The biaxial strain in the (001) plane at which the density of Ga3In3Se4S2 (Cm) reaches 5.07 g/cm³, within 0.01 g/cm³, is sought by calculations with SevenNet-0+D3(BJ) in SevenNet. Only the settings -2.25, -1.5, -0.75 and 0 % are available for runs.

The first run, at 0 %, gives 4.96 g/cm³.
Because stretching a crystal usually lowers its density, and the value so far is too low, the search was moved to -0.75 %. A value of 5.01 g/cm³ was found.
From a straight line through the two most recent results, the target is expected near -1.65 %. At -1.5 %, the closest available setting, 5.07 g/cm³ is obtained.
The target of 5.07 g/cm³ is thereby met within the tolerance. No further runs are needed.

The runs described above are collected in the following table in chronological order.

```
strain (%)  density (g/cm³)
0                      4.96
-0.75                  5.01
-1.5                   5.07
```